We search for the biaxial strain in the (001) plane that brings the volume per atom of PbTe (rock salt) to 35.7 Å³. The tolerance is 0.1 Å³. All runs use PBE in GPAW 26.7.0. We can run at 0, +0.75, +1.5 and +2.25 %. No other settings are possible.

A run at +1.5 % comes first. It gives 36.2 Å³. The current value is too high. The next setting follows from physics, because stretching a crystal usually gives it more volume. We choose 0 %. It yields 35.2 Å³.

A straight line through the last two runs reaches the target at about +0.75 %. The nearest available setting is +0.75 %. It gives 35.7 Å³. This is close enough to the target of 35.7 Å³. The search is complete.

The table below lists all runs in the order they were made.

| strain (%) | volume per atom (Å³) |
|---|---|
| 1.5 | 36.2 |
| 0 | 35.2 |
| 0.75 | 35.7 |